# Finding the biaxial strain in the (0001) plane at which V2WN3 (P3) reaches a set density of states near the Fermi level

The task is to find the biaxial strain in the (0001) plane at which V2WN3 (P3) has a density of states near the Fermi level of 0.65 states/eV per atom, within 0.01 states/eV per atom. The runs use PBEsol in VASP. The setting must be one of -1, 0, +1 and +2 %, as no other runs are possible.

Starting at 0 %, the result is 0.59 states/eV per atom.

One run cannot tell which way raises the value, so the next is at +2 %. It gives 0.65 states/eV per atom.

At +2 % the result is 0.65 states/eV per atom, which meets the target of 0.65 states/eV per atom. That took two runs in all.